Finding a crystal with the wanted mean nearest-neighbour distance among crystals of three elements

Among 11 crystals of three elements, we look for one with a mean nearest-neighbour distance of 2.09 Å, to within 0.03 Å. Each candidate is calculated in turn, with CHGNet 0.3.0 in the chgnet package. We start from the known mean atomic mass of each candidate:

| candidate | mean atomic mass (u) |
|---|---|
| Ge3Sn4C (P-43m) | 88 |
| EuTiO3 (I4/mcm) | 50 |
| Al7GaN8 (P3m1) | 23 |
| ZnCu3S4 (P-43m) | 48 |
| WMoO6 (Fm-3m) | 47 |
| In4As3P (P-43m) | 89 |
| Ga3As2P (P3m1) | 65 |
| TiV4Mo (F-43m) | 58 |
| ZnCO3 (R-3c) | 25 |
| MnCoS2 (R-3m) | 44 |
| CdSnO3 (R32) | 56 |

Earlier results for crystals of three elements show that those with a higher mean atomic mass mostly have a larger mean nearest-neighbour distance. We use this to guide the choice. First up is Ge3Sn4C, with a mean nearest-neighbour distance of 2.39 Å. That is too high, so next we take a crystal with a lower mean atomic mass: Ga3As2P, whose mean atomic mass is 65 u. It gives 2.42 Å. The result for Ga3As2P moved away from the target, against the rule of thumb, so the mean atomic mass is not all that counts. We carry on with the search. Since the result is above the target, we pick WMoO6, with a lower mean atomic mass of 47 u. Result: 1.92 Å. Since the result is below the target, we pick TiV4Mo, with a higher mean atomic mass of 58 u. Result: 2.62 Å. By a linear estimate, the target should sit at a mean atomic mass near 50 u. So we try EuTiO3, whose mean atomic mass of 50 u is closest, and obtain 2.10 Å. This is the crystal we were looking for, found after five runs.